# Picking a crystal by its minimum direct gap: a look at crystals of three elements

Here the goal is a minimum direct gap of 5.62 eV, to within 0.10 eV, and the candidates are 8 crystals of three elements. Using mBJ in VASP 6.6.1, we calculate them one at a time. The crystal structures were relaxed beforehand with HSE06+D3, a different method from the one used for these values.

Each candidate's mean atomic mass is known in advance, as the table shows:

```json
[
  {"candidate": "Zr2PtS6", "structure": "P-31m", "mean atomic mass (u)": 63.3},
  {"candidate": "CdH6C2", "structure": "P2_1/c", "mean atomic mass (u)": 15.8},
  {"candidate": "HgH6C2", "structure": "P2_1/c", "mean atomic mass (u)": 25.6},
  {"candidate": "ZnH6C2", "structure": "P2_1/c", "mean atomic mass (u)": 10.6},
  {"candidate": "H3SeC4", "structure": "P2_1/c", "mean atomic mass (u)": 16.3},
  {"candidate": "GaHgCl4", "structure": "P-1", "mean atomic mass (u)": 68.7},
  {"candidate": "MgH6C2", "structure": "P2_1/c", "mean atomic mass (u)": 6.0},
  {"candidate": "Bi2TeSe2", "structure": "R-3m", "mean atomic mass (u)": 140.7}
]
```

Among crystals of three elements, a higher mean atomic mass has mostly gone together with a smaller minimum direct gap in earlier results. That helps decide which candidate to try.

1. The search begins with ZnH6C2, giving 6.12 eV.
2. The result is above the target, so we turn to a crystal with a higher mean atomic mass, namely HgH6C2 (25.6 u), which gives 5.60 eV.

That settles it: this crystal is the one we were after.